To locate the pressure at which HfTiMo2Si4 (Pmm2) attains a mean nearest-neighbour distance of 2.589 Å within 0.001 Å, we performed PET-OMat-S calculations in UPET at several settings. Within the present set of calculations, the setting can take only the values 0, 1.5, 3, 4.5 and 6 GPa, and values in between are not accessible.

We begin at 0 GPa, where the calculation yields 2.593 Å.

As the current result is too high and pressure usually brings the atoms closer together, the search continues on the side this indicates, with 1.5 GPa. That run gives 2.589 Å. The run at 1.5 GPa gives 2.589 Å, which is within the tolerance, so the search is complete after two runs.